For Ta2NbCo9 (P-3m1), the pressure yielding a volume per atom of 11.47 Å³ to within 0.02 Å³ is sought. r2SCAN calculations with VASP are used for this purpose. The accessible settings were limited to 0, 2.5, 5, 7.5 and 10 GPa, and no intermediate values were considered.

A value of 11.68 Å³ results from the initial calculation at 0 GPa.

The value obtained so far was too high. Since pressure lowers the volume per atom, the search was moved to 5 GPa, where 11.47 Å³ was obtained.

This result is within the tolerance, so the search was concluded.